Calculations with PBE in the unnamed code were used to find the pressure at which the mean nearest-neighbour distance of LaPd2Ge2 (I4/mmm) is 2.69 Å, within 0.01 Å. Only 0, 2, 4 and 6 GPa can be run, and nothing in between.

A first run at 4 GPa yields 2.67 Å.

The last value is too low, and pressure usually brings the atoms closer together. The next setting is therefore 2 GPa, with a result of 2.69 Å. That is within the tolerance of the target, so the search stops here after two runs.